Finding the share of Ni replaced by Cu at which FeNi (Fmmm) reaches a target lattice parameter a

We sought the share of Ni replaced by Cu at which the lattice parameter a of FeNi (Fmmm) reaches 5.025 Å, within 0.001 Å, using EAM calculations in LAMMPS. Only the settings 0, 6.25, 12.5 and 25 % are accessible in the present set of runs.

Our initial setting of 6.25 % gives 5.032 Å. A second run at 12.5 %, made because the first value was too high and the direction not yet known, yields 5.039 Å. On the other side, at 0 %, the next calculation gives 5.025 Å, the previous step having gone the wrong way. The result agrees with the target of 5.025 Å within the tolerance, so the search stopped here.

In the following table, the runs are collected in the order in which they were carried out.

```
share replaced (%)  a (Å)
6.25                5.032
12.5                5.039
0                   5.025
```